Looking through crystals of space group I-42d for the right band gap

Which of 12 crystals of space group I-42d has a band gap of 1.47 eV, to within 0.07 eV? We calculate the band gap for one candidate at a time, using PBE+D3(BJ) in SIESTA 5.4.2. The table below lists the mean nearest-neighbour distance of each candidate, taken from earlier calculations.

```
candidate  mean nearest-neighbour distance (Å)
AlAgS2                                  2.3373
AgGaS2                                  2.3645
AlAgTe2                                 2.6729
CaGeN2                                  2.0242
LiBO2                                   1.6058
ZnGeAs2                                 2.4714
AlCuSe2                                 2.4192
MgZnO2                                  1.9616
ZnSnP2                                  2.4217
AlAgSe2                                 2.4714
SnS2                                    2.4485
SiS2                                    2.1551
```

For crystals of space group I-42d, earlier results suggest that the band gap is mostly smaller where the mean nearest-neighbour distance is larger. This is our guide in choosing the next candidate.

First, AlAgTe2: the calculation gives 1.35 eV. That is too low, so we pick a crystal with a smaller mean nearest-neighbour distance: ZnGeAs2, whose mean nearest-neighbour distance is 2.4714 Å. It gives 0.00 eV. With ZnGeAs2, we have moved away from the target despite the rule of thumb. The mean nearest-neighbour distance alone does not decide the result, and we carry on searching. Since the value is too low, we look for a smaller mean nearest-neighbour distance. SiS2 has 2.1551 Å, and its result is 2.59 eV. The last two results define a straight line that reaches the target at a mean nearest-neighbour distance of about 2.2919 Å. AlAgS2, with 2.3373 Å, is the closest of the remaining crystals, and it gives 2.18 eV. Since the value is too high, we look for a larger mean nearest-neighbour distance. SnS2 has 2.4485 Å, and its result is 1.51 eV. That falls within the tolerance, so the search among the crystals is complete.